### CsSrH3 (cubic perovskite): finding the strain along [001] under uniaxial stress that gives a chosen mean nearest-neighbour distance

Which strain along [001] under uniaxial stress puts the mean nearest-neighbour distance of CsSrH3 (cubic perovskite) at 2.6106 Å, within 0.0008 Å? Calculations with PBEsol in CP2K 2026.2 settle it. Runs are only available at -1, 0, +1 and +2 %.

I started at 0 % and got 2.6087 Å. Since stretching a crystal usually moves its atoms apart and the value so far is too low, +2 % is the next setting to try. It gives 2.6130 Å. Drawing a straight line through the last two results gives about +0.9 %. At +1 %, the closest setting, the result is 2.6108 Å. That is within the tolerance, so the search stops here.